My aim in this section is to find the strain along [001] under uniaxial stress at which Al9Ir2 (P2_1/c) attains a density of 5.828 g/cm³, to within 0.006 g/cm³. The calculations were done with PET-OMat-S, using UPET 0.3.1. The available data are limited to the settings -3.6, -2.4, -1.2 and 0 %.

The first run, at -3.6 %, gives 5.867 g/cm³. The search has so far produced a value that is too high. As stretching a crystal usually lowers its density, the setting to try next is -1.2 %. Its result is 5.787 g/cm³. A linear estimate from the last two results places the target near -2.4 %. I therefore ran at -2.4 %, the closest setting available, which gives 5.827 g/cm³. The result falls within the tolerance, and three runs were enough to reach it.